Searching crystals that contain chromium for a wanted Debye temperature

This entry searches 10 crystals that contain chromium for one with a Debye temperature of 696.38 K, allowing 20.00 K. I calculate candidates in turn with PBEsol, using VASP. Below, the candidates are listed with their volume per atom, taken from earlier calculations.

```
candidate         structure  volume per atom (Å³)
HfCr3N4               Pm-3m                 9.536
VCr3                  Fm-3m                11.491
Cr2Tl                I4/mmm                14.619
Cr3GaN                Pm-3m                10.780
Nb2Cr2CN               P4mm                11.089
TiCrC2                 R-3m                 8.939
LiCrS2                 C2/m                14.911
BaCrO3     cubic perovskite                11.719
CrB                    Cmcm                 8.134
Cr3GaO                Pm-3m                10.838
```

Among crystals that contain chromium, the volume per atom and the Debye temperature have mostly moved in opposite directions in earlier results: where the volume per atom is larger, the Debye temperature is usually lower. The search uses this as a guide.

1. Starting with BaCrO3, the Debye temperature is 528.54 K.
2. Too low, so I pick Cr3GaN, whose volume per atom is smaller at 10.780 Å³. Its result is 614.99 K.
3. A linear estimate from the last two results gives a volume per atom of about 9.896 Å³. The closest remaining candidate is HfCr3N4 (9.536 Å³). Its result is 696.43 K.

With this, the crystal that meets the target of 696.38 K is found, and the search ends.